# Biaxial strain in the (0001) plane and the effective electron mass of LiLa2FeO6 (R-3)

The biaxial strain in the (0001) plane is sought at which the effective electron mass of LiLa2FeO6 (R-3) comes to 1.00 mₑ, to within 0.01 mₑ. Runs use PBEsol with VASP. The entries for this crystal cover -2.4, -1.2, 0, +1.2 and +2.4 % and no other settings.

First run: 0 %, giving 1.09 mₑ. Since the result exceeds the target and a single run cannot show the direction, -1.2 % is tried next. The result is 1.05 mₑ. A straight line through the last two runs reaches the target at about -2.7 %. The nearest available setting, -2.4 %, gives 1.01 mₑ. The result lies within the tolerance, and the search stops here.